### The biaxial strain in its plane at which Sn3Se5S (single layer) reaches a target ionisation energy

At which biaxial strain in its plane does the ionisation energy of Sn3Se5S (single layer) reach 6.54 eV, within 0.01 eV? LDA calculations in SIESTA answer this. All structures were relaxed with PBE before these calculations. The set of possible settings consists of -1, 0, +1 and +2 % and nothing in between.

A first run at 0 % returns 6.38 eV. This falls short of the target, and one point cannot tell the direction. A second run at +1 % gives 6.46 eV.

The linear estimate from the last two runs points to about +2.0 %. We run at +2 %, the closest available setting, and obtain 6.54 eV. This matches the target 6.54 eV within the tolerance, so no further run is needed. The search uses three runs.